Goal: the share of Br replaced by Cl at which Sr2IBr3 (P-6m2) has a density of 2.93 g/cm³, within 0.02 g/cm³. Calculations with PET-OMAD-S in UPET. The settings are limited to 0, 33.3, 66.7 and 100 %.

Start at 33.3 %, giving 3.03 g/cm³. Too high. A second run at 100 % shows which way to go. It gives 2.69 g/cm³.

By a linear estimate the target lies at about 53 %. Next run at 66.7 %, the nearest setting: 2.92 g/cm³. This lies within tolerance. No further runs are needed.